## Search for the share of Cd replaced by Ga that gives CdCN2 (R-3m) a target maximum gap near the Fermi level

At which share of Cd replaced by Ga does the maximum gap near the Fermi level of CdCN2 (R-3m) come to 1.1 eV, within 0.1 eV? Calculations with r2SCAN, run in the unnamed code, are used to answer this. No settings other than 0, 6.25, 12.5 and 25 % are available for runs.

At 6.25 %, the first result is 2.5 eV.

This lies above the target. For a second point, the run at 25 % gives 1.1 eV.

This is within the tolerance of the target, and the search ends.